The density of ZrSi5N8 (Pm) as a function of biaxial strain in the (010) plane

Calculations with PET-OMAD-S, done in UPET, are used to find the biaxial strain in the (010) plane at which the density of ZrSi5N8 (Pm) comes to 3.63 g/cm³, within a tolerance of 0.01 g/cm³. For reference, the available settings are -1.5, 0, +1.5 and +3 %, and no others.

We begin at 0 %, which gives 3.55 g/cm³.

The value so far is too low. Since stretching a crystal usually lowers its density, the next run moves to -1.5 %, which gives 3.63 g/cm³.

This falls within the tolerance, so the search is complete.